The question addressed by these PBE calculations in VASP is at which pressure the mean nearest-neighbour distance of KNb2BiO6 (P4/mmm) equals 2.170 Å, within a tolerance of 0.002 Å. Only the settings 0, 2.5, 5 and 10 GPa were available for the runs.

The search begins at 2.5 GPa, with a result of 2.178 Å. At this point the result is too high. It is known that pressure usually brings the atoms closer together. This points the search toward 10 GPa, where the value is 2.151 Å. A linear estimate from the last two results places the target near 4.7 GPa, so the next run is at 5 GPa, the closest available setting. It yields 2.169 Å. That value is close enough to the target of 2.170 Å, and no further runs are needed.